Target in-plane stress for KCl (rock salt): search over the biaxial strain in the (110) plane

Calculations with PBEsol in the unnamed code are used to find at which biaxial strain in the (110) plane the in-plane stress of KCl (rock salt) comes to 0.3 GPa, within 0.1 GPa. Calculations can be done at -2, -1, +1 and +2 % only.

The first run, at -2 %, gives -0.7 GPa.

The current result is too low. It is known that more stretching needs more tensile stress. This points to -1 %, which gives -0.4 GPa.

From a straight line through the last two points, the target lies at about +1.3 %. The run at +1 % gives 0.3 GPa.

This value is within the tolerance of the target. The search took three runs in total.